## Search for the strain along [001] under uniaxial stress that sets the transverse strain of TiO2 (P4_2/mnm)

For TiO2 (P4_2/mnm), the strain along [001] under uniaxial stress is sought at which the transverse strain equals -0.504 % to within 0.050 %. Each run uses Buckingham in LAMMPS. Calculations are available only at -2, -1, +1 and +2 %.

At -2 %, the first run yields 0.548 %. The value so far is too high. Since a crystal that is stretched in one direction usually shrinks across it, the next setting is -1 %, which gives 0.271 %. From a linear estimate through the last two points, the target lies at about +1.8 %. The run at the nearest available setting, +2 %, gives -0.523 %. This run is within the tolerance, and the search concludes after three runs.

The complete sequence of runs described above is given in the following table.

| strain (%) | transverse strain (%) |
|---|---|
| -2 | 0.548 |
| -1 | 0.271 |
| 2 | -0.523 |